At which biaxial strain in the (10-10) plane does the mean nearest-neighbour distance of SiC (P3m1) reach 1.880 Å, within 0.002 Å? Calculations with PET-OMAD-S in UPET 0.3.1 are used to answer this. Calculations are available at -2, -1, 0, +1 and +2 % and at no other settings.

The search opens with a run at 0 %, which gives 1.886 Å.

The value so far is too high. Since stretching a crystal usually moves its atoms apart, the next setting is -1 %, which gives 1.875 Å.

The neighbouring settings -1 % and 0 % bracket the target of 1.880 Å, yet neither result lies within the tolerance. The closer of the two is -1 %, with 1.875 Å. A straight line between the two results reaches the target at about -0.5 %.